Using rSCAN in GPAW, we searched among 13 crystals that contain strontium for one whose band gap is 5.2 eV, allowing a deviation of 0.2 eV, and calculated the candidates one by one. The table below gives the mean atomic mass of each candidate, which was known before the search began.

| candidate | mean atomic mass (u) |
|---|---|
| SrTiO3 (cubic perovskite) | 37 |
| SrTiAl2O6 (R32) | 29 |
| SrAl2B2S7 (R32) | 32 |
| SrCu2S2 (I4/mmm) | 56 |
| SrTe (rock salt) | 108 |
| SrC2 (I4/mmm) | 37 |
| SrLi4TeC (R3m) | 36 |
| SrSe (rock salt) | 83 |
| SrAl2B2O7 (R32) | 23 |
| SrPtAs (P6_3/mmc) | 119 |
| SrF2 (fluorite) | 42 |
| SrAg2Se2 (P-3m1) | 92 |
| SrRhAs (P6_3/mmc) | 88 |

Among crystals that contain strontium, a higher mean atomic mass has generally gone together with a smaller band gap in earlier results, so the search was steered accordingly.

A first calculation, for SrAl2B2S7, yielded a band gap of 2.8 eV.

This is too low, so we turned next to a crystal with a lower mean atomic mass, namely SrAl2B2O7, whose mean atomic mass is 23 u. It gave 5.3 eV.

This is the crystal that was sought, so the search ended here after two runs.